Among 10 crystals of space group Cmcm that contain oxygen, a crystal with a mean nearest-neighbour distance of 2.1211 Å ± 0.0100 Å is sought. Candidates are calculated one by one with SevenNet-l3i5 in SevenNet 0.13.0. The following table gives the mean atomic mass, known beforehand, for every candidate.

| candidate | mean atomic mass (u) |
|---|---|
| ZnSi2O5 | 25.2 |
| MgTi2O5 | 25.0 |
| MgZr2O5 | 35.8 |
| ZnSn2O5 | 47.8 |
| MgHf2O5 | 57.7 |
| BaNiO2 | 57.0 |
| MgSeO4 | 27.9 |
| Al2SiO5 | 20.3 |
| MgV2O4 | 27.2 |
| SrLi2TaNbO7 | 40.6 |

In earlier results for crystals of space group Cmcm that contain oxygen, mean atomic mass and mean nearest-neighbour distance mostly rise together, with a higher mean atomic mass corresponding to a larger mean nearest-neighbour distance. Candidates are chosen accordingly.

1. Starting with ZnSn2O5 gives 2.0354 Å.
2. This is too low, so a crystal with a higher mean atomic mass is next: BaNiO2, with a mean atomic mass of 57.0 u. It gives 2.1277 Å.

This is within the tolerance of the target, so this crystal is the one sought.